The question is at which share of Zn replaced by Cd the density of MgZn3O4 (Pm) comes to 5.354 g/cm³ to within 0.040 g/cm³. It is answered by calculations with r2SCAN in VASP. The protocol allows calculations at 0, 33.3, 66.7 and 100 % and at no intermediate or further settings.

The first run is made at 0 % and gives 4.981 g/cm³. Since the result at the extreme setting was already too low, the search continues on the one remaining side with 66.7 %, which gives 5.621 g/cm³.

Estimate (straight line through the last two runs): about 39 %. Next run at 33.3 %, nearest available. Result: 5.332 g/cm³. This meets the target of 5.354 g/cm³ within the tolerance, and the search stops here.